### Locating the pressure at which Zn4TeSe2S (Pmm2) reaches a target lattice parameter b

The question is which pressure brings the lattice parameter b of Zn4TeSe2S (Pmm2) to 8.037 Å, within 0.006 Å. Calculations with Stillinger-Weber in LAMMPS answer it. The available settings are limited to 0, 1, 2 and 4 GPa.

The first run, at 0 GPa, gives 8.095 Å. Pressure usually shortens the lattice parameters. With the value too high, the next run uses 1 GPa and gives 8.063 Å. A straight line through the last two runs reaches the target at about 1.8 GPa. The nearest available setting, 2 GPa, gives 8.035 Å. The target is 8.037 Å, and this result is within tolerance. The search ends after three runs.

The following table lists each of the runs above in the order in which they were carried out.

| pressure (GPa) | b (Å) |
|---|---|
| 0 | 8.095 |
| 1 | 8.063 |
| 2 | 8.035 |